There are 9 crystals that contain arsenic to choose from. We want one with an elastic constant C12 of 61.9 GPa, give or take 2.0 GPa. We calculate one candidate at a time with PBEsol in VASP.

The following table gives the volume per atom of every candidate, taken from earlier calculations.

| candidate | structure | volume per atom (Å³) |
|---|---|---|
| SbAsO4 | I4_1/a | 12.054 |
| Al3InAs4 | R3m | 24.171 |
| RbGe2AsBr2 | P-6m2 | 27.251 |
| B2SbAs | R3m | 15.793 |
| Al7Sb2As2P3 | R3m | 23.506 |
| Ga4Sb2AsP | P3m1 | 24.890 |
| Ga5AsP4 | I-4 | 20.554 |
| Sr2Au2AsP | P-6m2 | 23.323 |
| CsCdAs3O6 | R3 | 19.892 |

Earlier results for crystals that contain arsenic show a trend. Those with a larger volume per atom mostly have a lower elastic constant C12. I used this to choose the next candidate. The search begins with CsCdAs3O6. Its elastic constant C12 is 17.6 GPa. The result is below the target. The next candidate should have a smaller volume per atom. We choose B2SbAs, at 15.793 Å³. It gives 51.9 GPa. This is too low. So we pick a crystal with a smaller volume per atom: SbAsO4, with 12.054 Å³. It gives 165.4 GPa. The search ends here without a match. From the results so far and the search rule, the wanted crystal should have a volume per atom between 12.054 Å³ and 15.793 Å³. None of the untried candidates has a volume per atom in this range. The closest result was that of B2SbAs, with 51.9 GPa.